Here the question is which of 12 crystals of two elements has a maximum lasting d-shell moment of 0.28 μB, within 0.03 μB. To answer it, I calculate the maximum lasting d-shell moment with PBEsol+DMFT in w2dynamics, one crystal at a time. Before these calculations, I relaxed the crystal structures with r2SCAN. DMFT describes the paramagnet at 600 K. The table shows the maximum instantaneous d-shell moment of the candidates, taken from earlier calculations.

\begin{tabular}{lrr}
\hline
candidate & structure & max. instantaneous moment of a d shell (μB) \\
\hline
Ni4W & I4/m & 1.0 \\
CoN & zinc blende & 1.6 \\
RuGe & P2\_13 & 1.5 \\
NbO2 & rutile & 1.4 \\
FeNi3 & I4/mmm & 2.7 \\
VCo & CsCl type & 2.0 \\
Ti2N & CdI2 type & 1.5 \\
TaNb & R-3m & 1.7 \\
NbO2 & I4\_1/a & 1.4 \\
V2W & I4/mmm & 1.8 \\
Ta5V & Cmmm & 1.9 \\
Ti3Mo2 & R-3m & 1.7 \\
\hline
\end{tabular}

Earlier results on crystals of two elements link a larger maximum instantaneous d-shell moment to a larger maximum lasting d-shell moment in most cases, and I rely on that when picking candidates.

First I calculate NbO2 (rutile), which gives 0.17 μB.

That is too low, so I turn to a crystal with a larger maximum instantaneous d-shell moment: Ti2N, whose maximum instantaneous d-shell moment is 1.5 μB. It gives 0.14 μB.

I expected Ti2N to come closer, but its result moved away from the target. The maximum instantaneous d-shell moment is clearly not all that counts, so I continue. To bring the value up, I go to a crystal with a larger maximum instantaneous d-shell moment: CoN (1.6 μB). It gives 0.28 μB.

This candidate is the one I wanted, found after three runs.